To locate the thickness of a film with (100) faces that brings the mean nearest-neighbour distance of SiO2 (rutile) to 1.7281 Å (tolerance 0.0008 Å), we carried out a series of PBEsol calculations with Quantum ESPRESSO. Calculations are available only at the following settings: 6.3, 8.4, 10.5 and 12.6 Å.

An initial calculation at 10.5 Å yields 1.7411 Å. The result is too high. Because one run does not reveal the trend, a further calculation at 6.3 Å was carried out, giving 1.7285 Å. This agrees with the target of 1.7281 Å within the tolerance, and the search ends after two runs.